To find a crystal with a band gap of 1.293 eV, within 0.050 eV, among 9 crystals of space group P3m1, the candidates are calculated successively with PBE in ABINIT. For each candidate, the formation energy has been determined in earlier calculations. These values are collected below.

| candidate | formation energy (eV/atom) |
|---|---|
| AlGa3Sb3As | −0.18 |
| AlGa3Sb3N | 0.12 |
| ScGaInAs3 | −0.45 |
| GaIn2SbN2 | 0.10 |
| MgZn2Cd3Se2S4 | −0.77 |
| LaScO3 | −3.31 |
| Al4GaInN6 | −0.93 |
| CuAsS2 | −0.11 |
| AlGa3Sb3P | −0.16 |

Among crystals of space group P3m1, a higher formation energy has in earlier results mostly gone together with a smaller band gap. The search draws on this tendency.

The first calculation, for GaIn2SbN2, gives a band gap of 0.000 eV. To raise the result, the search moves to a lower formation energy, selecting Al4GaInN6 (−0.93 eV/atom). The value obtained is 1.346 eV. A straight line through the last two results places the target at a formation energy of about −0.89 eV/atom. Of the remaining candidates, MgZn2Cd3Se2S4 comes closest, with −0.77 eV/atom, and gives 1.259 eV. This crystal is therefore the one sought, and the search ends.